The aim is to find, among 14 crystals of space group P-3m1, one whose density comes to 7.7 g/cm³, within 0.2 g/cm³. I ran PBE in the unnamed code for one candidate at a time. Each candidate is listed below with its mean atomic mass, known in advance.

\begin{tabular}{lr}
\hline
candidate & mean atomic mass (u) \\
\hline
In3H2 & 69.3 \\
Li3Se2 & 35.8 \\
Au2I3 & 154.9 \\
Mg2CdS3 & 42.9 \\
ZrWSe3 & 102.4 \\
MgCd2TeSe2 & 89.1 \\
B6I & 27.4 \\
MgTl2O2 & 93.0 \\
V3H2 & 31.0 \\
LiRh2 & 70.9 \\
NaAl5O2 & 23.7 \\
Fe3N2 & 39.1 \\
SiBN2 & 16.7 \\
Co3C2 & 40.2 \\
\hline
\end{tabular}

Earlier results show that, among crystals of space group P-3m1, a higher mean atomic mass mostly goes with a higher density. This guided which candidate I tried next. I calculated Fe3N2 first. The result was 6.9 g/cm³. The value lies below the target, so I went on to Mg2CdS3, whose mean atomic mass is higher (42.9 u). It gave 3.8 g/cm³. With Mg2CdS3 the value moved away from the target, which the rule of thumb did not predict. The mean atomic mass is not the whole story, and I continued. Since the result was too low, the next candidate needed a higher mean atomic mass. I chose ZrWSe3, with 102.4 u, and got 6.9 g/cm³. Too low. I picked Au2I3 next, with a higher mean atomic mass of 154.9 u, and obtained 7.7 g/cm³. This crystal is the one I was looking for, so the search ends here.